# Lattice parameter a of CsLiCoF4 (P4/mmm) as a function of pressure

The question is which pressure brings the lattice parameter a of CsLiCoF4 (P4/mmm) to 3.9768 Å, within 0.0040 Å. It is answered with r2SCAN in the unnamed plane-wave code. The data set covers 0, 1.5, 3 and 4.5 GPa and no other settings.

The search begins at 0 GPa, with a result of 4.0317 Å. The current value is too high. The next setting is 3 GPa, because pressure usually shortens the lattice parameters. The result is 3.9761 Å. That is within the tolerance. In total the search took two runs. Interpolating between the runs gives about 2.96 GPa for exactly 3.9768 Å.